To identify which of 14 films that contain arsenic has an electron affinity of 4.20 eV, within 0.03 eV, candidates are calculated singly with PBEsol in CP2K. The geometries used here had been relaxed with r2SCAN. Values of band gap for all candidates are available from previous calculations:

```
candidate	crystal structure	film	band gap (eV)
Ga3In2As4P(11-20)	R3m	4.1 Å	1.57
AlGa4Sb2As3(11-20)	R3m	4.1 Å	1.38
Al5As3P2(11-20)	R3m	4.0 Å	2.09
Ga2AsN(100)	Pmn2_1	3.6 Å	2.03
Al2SbAs(11-20)	P3m1	10.4 Å	1.07
Ga2BAs3(11-20)	P3m1	7.7 Å	0.70
Ga2SbAs(11-20)	P3m1	4.2 Å	1.47
Al2In3As3P2(010)	Cm	8.3 Å	1.29
Ga3As2P(100)	I-4m2	8.0 Å	0.96
BaCdAsF(100)	P4/nmm	4.4 Å	0.81
Al2GaAs2P(11-20)	P3m1	5.9 Å	0.37
Ga5As3P2(100)	Imm2	7.9 Å	1.05
AlGaAsN(11-20)	R3m	3.6 Å	2.10
Al2B3As5(100)	C2	4.1 Å	0.32
```

Among films that contain arsenic, those with a larger band gap have mostly had a smaller electron affinity in earlier results, and the search uses this as a guide.

The search starts with Ga2AsN(100), which gives 3.38 eV. Since the value falls short of the target, a crystal with a smaller band gap is chosen next. This is Ga3As2P(100), at 0.96 eV, which gives 4.10 eV. From a straight line through the last two results, the target corresponds to a band gap of about 0.81 eV. The nearest candidate left is BaCdAsF(100), with 0.81 eV. It gives 2.86 eV. Contrary to expectation, BaCdAsF(100) gave a result further from the target, so the band gap is not the sole determinant. The search proceeds. With the result too low, the search turns to a smaller band gap. Al2B3As5(100), with 0.32 eV, gives 4.18 eV. This lies inside the tolerance, which identifies this crystal as the one sought.